Which of 10 point defects in crystals that contain gallium has a maximum gap near the Fermi level of 0.77 eV, within 0.10 eV? The maximum gap near the Fermi level is calculated with HSE06 in the unnamed code, one candidate at a time.

The table below lists the change in volume per atom of every candidate, taken from earlier calculations.

\begin{tabular}{lrrr}
\hline
candidate & crystal structure & defect & change in volume (\%) \\
\hline
AlGaCu2S4 & I-42m & 25\% Zn & 3.93 \\
TaGaO4 & P2/c & 6.25\% S & 4.72 \\
YGaO3 & Pnma & P-doped, cell of 40 atoms & 4.19 \\
GaFe2AgTe4 & I-42m & Rh-doped, cell of 32 atoms & -0.50 \\
Mg2GaCuSe4 & I-42m & Cl-doped, cell of 40 atoms & 1.12 \\
GaSb & zinc blende & B-doped, cell of 32 atoms & -2.87 \\
NbGaO4 & C2/m & S-doped, cell of 36 atoms & 3.33 \\
GaCuTe2 & I-42d & Cd-doped, cell of 40 atoms & 0.66 \\
LaGaSe2O & Pca2\_1 & Ge-doped, cell of 40 atoms & 0.15 \\
ZnGa2S4 & P-42m & Cd-doped, cell of 28 atoms & 2.16 \\
\hline
\end{tabular}

The choice is guided by earlier results for point defects in crystals that contain gallium, in which a larger change in volume per atom mostly comes with a larger maximum gap near the Fermi level.

1. The search starts with TaGaO4 with 6.25% S, which gives 3.52 eV.
2. To bring the value down, we pick a crystal whose change in volume per atom is smaller: Rh-doped GaFe2AgTe4, at −0.50 %. The result is 1.20 eV.
3. Too high. A smaller change in volume per atom should help, so the next candidate is B-doped GaSb, with a change in volume per atom of −2.87 %. It gives 0.79 eV.

This crystal meets the target of 0.77 eV within the tolerance, so it is the one we wanted.